Finding the biaxial strain in the (0001) plane for a target volume per atom in Cd2PI (R3m)

We look for the biaxial strain in the (0001) plane at which Cd2PI (R3m) has a volume per atom of 30.59 Å³. A deviation of up to 0.06 Å³ is accepted. The calculations use PBEsol in VASP. The only settings that can be computed are -1.5, -0.75, 0, +0.75 and +1.5 %.

The search starts at 0 %. The result is 30.87 Å³. At this point the value is too high. The relevant fact is that stretching a crystal usually gives it more volume. This points to −0.75 % as the next setting. The run gives 30.56 Å³. This is within the tolerance of the target. The search stops here. Exactly 30.59 Å³ would lie at about −0.677 %. This follows from interpolating between the runs.